**Control of the mean nearest-neighbour distance of LuIn3 (Cu3Au type) by the biaxial strain in the (001) plane**

We ask at which biaxial strain in the (001) plane the mean nearest-neighbour distance of LuIn3 (Cu3Au type) reaches 3.15 Å within 0.01 Å, and answer this with PBE+D3 calculations in CP2K 2026.2. We compute this quantity only at -3.6, -2.4, -1.2 and 0 %.

We start at -1.2 % and obtain 3.19 Å.

So far the value is too high. The known trend that stretching a crystal usually moves its atoms apart points toward -2.4 %, and the run there produces 3.15 Å. This result lies within the tolerance, and the search ends.